At which pressure does the lattice parameter a of Zr2Hf2SeS7 (Cm) reach 12.142 Å, within 0.030 Å? Calculations with HSE06 in VASP 6.6.1 answer this question. Only the following settings are available for the runs: 0, 2, 4 and 8 GPa.

With the first setting, 0 GPa, the value is 12.688 Å. It is known that pressure usually shortens the lattice parameters. As the current value is too high, the next setting is 4 GPa, and it gives 12.386 Å. A straight line through the last two runs reaches the target at about 7.2 GPa. The nearest available setting is 8 GPa, which gives 12.162 Å. That is close enough to 12.142 Å, so the search stops after three runs.